# On the share of Si replaced by Ge required for a prescribed volume per atom of PtSi2 (fluorite)

At which share of Si replaced by Ge does the volume per atom of PtSi2 (fluorite) attain 15.968 Å³, within a tolerance of 0.100 Å³? This question is addressed by PBEsol calculations in the unnamed code. The set of settings at which runs were possible comprises 0, 37.5, 62.5, 75 and 100 % and no others.

At 75 %, the first result is 17.501 Å³. The first value is above the target, and a single point cannot show the trend. A run at 37.5 % therefore follows, giving 16.684 Å³. A linear estimate from the last two runs gives about 5 %. The nearest setting that can be used is 0 %, yielding 15.913 Å³. The value thus meets the target of 15.968 Å³ within the stated tolerance, and the search ends here after three runs.